### Choice of the biaxial strain in the (001) plane for a given density of SiGe3O8 (Immm)

We search for the biaxial strain in the (001) plane that brings the density of SiGe3O8 (Immm) to 5.448 g/cm³ ± 0.030 g/cm³. All runs use PBEsol in VASP 6.6.1. Runs are possible only at -3, -1.5, 0, +1.5 and +3 %.

We start at +1.5 %. The result is 5.593 g/cm³.

The last result is too high, and stretching a crystal usually lowers its density. The next setting is +3 %. It yields 5.454 g/cm³. That is close enough to 5.448 g/cm³. No further runs are needed.